# A crystal of required volume per atom, sought among crystals of space group Cm

Among 16 crystals of space group Cm, one is sought whose volume per atom lies within 0.70 Å³ of 31.90 Å³. The volume per atom is obtained candidate by candidate from SevenNet-0 calculations in SevenNet 0.13.0.

The known mean atomic masses of the candidates are as follows.

```
candidate	mean atomic mass (u)
AlGa3As2P2	55.99
Zn2PbTe2Se	112.02
TaNbAsP	94.94
Si5Sn2C	48.73
Al3Ga2BN6	26.27
Al4BSb3As2	63.39
Hf2Ti3VN6	52.96
YSc4AlGaN7	33.11
TiTa5Si3C3	89.41
Y2Sc3InN6	42.63
AlGa3S6	42.85
Cd2SeS	83.96
ZnCdSe2	83.93
LuAlGaInO6	48.25
Ga8SbP7	56.02
Al3In2BN6	33.79
```

Earlier results for crystals of space group Cm show that those with a higher mean atomic mass mostly have a larger volume per atom. This guides the choice of candidate. For Cd2SeS, the first candidate, the volume per atom comes out at 28.06 Å³. The result falls short of the target. The next candidate is therefore TaNbAsP, whose mean atomic mass is higher at 94.94 u, and it yields 17.01 Å³. With TaNbAsP, the search moves away from the target despite the rule of thumb, indicating that more than the mean atomic mass matters. With the result below the target, Zn2PbTe2Se follows, having a mean atomic mass of 112.02 u, which is higher. Its result is 31.92 Å³. The result falls within the tolerance of the target, so this is the crystal being sought.